We search 11 crystals of 5 elements for one with a Young's modulus of 91 GPa, within 7 GPa, and calculate each candidate in turn with SevenNet-l3i5 in SevenNet. Previous calculations supply the formation energy for all candidates. We list them here.

```
candidate               formation energy (eV/atom)
Hf2Si4SnPbO16 (Imm2)                       -2.3467
Ba4TiNbSn2O12 (I4/mmm)                     -2.5678
NaLiTaNbO6 (C2)                            -2.5262
Na6Se2ClO8F (Fm-3m)                        -1.5771
SiGe2CN4O2 (P1)                            -0.6071
LaTaSiGeO8 (I-4m2)                         -2.5498
Ba5SrGaBiO2 (Pmm2)                         -1.3820
Mg2Zn2Cd2SO5 (Cm)                          -1.4714
AlGa3TeSeS2 (P1)                           -0.5188
Na4SiGeS4O2 (Cm)                           -1.3407
La2MnCoSiGe (Pm)                           -0.5896
```

The choice of candidates follows earlier results for crystals of 5 elements, in which those with a higher formation energy mostly show a lower Young's modulus. First comes Mg2Zn2Cd2SO5, with a result of 77 GPa. Since the value is too low, we try Na6Se2ClO8F, which has a lower formation energy (-1.5771 eV/atom). It gives 51 GPa. Na6Se2ClO8F moves the result away from the target, which shows the limits of the formation energy as a guide. Since the value is too low, we try NaLiTaNbO6, which has a lower formation energy (-2.5262 eV/atom). It gives 58 GPa. The result is too low. Next comes Ba4TiNbSn2O12, whose formation energy is lower at -2.5678 eV/atom, and it yields 208 GPa. This is too high, so we move to a crystal with a higher formation energy: LaTaSiGeO8, with -2.5498 eV/atom. It gives 87 GPa. This is the crystal we look for, and no further candidates are needed.